## Which of the crystals of space group P3m1 meets the effective hole mass target

Goal: find which of 13 crystals of space group P3m1 has an effective hole mass of 1.346 mₑ, within 0.060 mₑ. The effective hole mass is calculated for one candidate at a time with PBE in CP2K. Structures were relaxed beforehand with r2SCAN.

The candidates, with band gap as known from earlier calculations:

| candidate | band gap (eV) |
|---|---|
| ZrSi2GeO8 | 4.08 |
| Ge2SnTe2Se | 0.44 |
| Zn2Cd4Se3S3 | 0.73 |
| Ba3SrTaNbO9 | 3.12 |
| Sc2InBN4 | 1.06 |
| GaB2PN2 | 0.85 |
| Si2GePbO8 | 1.34 |
| GaInBN3 | 1.00 |
| Zn4SiGeO8 | 1.95 |
| HfSi2GeO8 | 4.07 |
| Mg2Cd4Se3S3 | 1.06 |
| YGaBN3 | 1.62 |
| SiGeSn4O8 | 1.35 |

In crystals of space group P3m1, band gap is a useful guide, since earlier results mostly pair a larger band gap with a larger effective hole mass.

The first candidate is GaInBN3. Its effective hole mass comes out as 0.354 mₑ.

Since the value is too low, Ba3SrTaNbO9 is tried next for its larger band gap of 3.12 eV. It gives 1.678 mₑ.

The value lies above the target. A smaller band gap is called for, and Zn4SiGeO8, at 1.95 eV, gives 1.334 mₑ.

Found after three runs: this crystal is within the tolerance of the target value.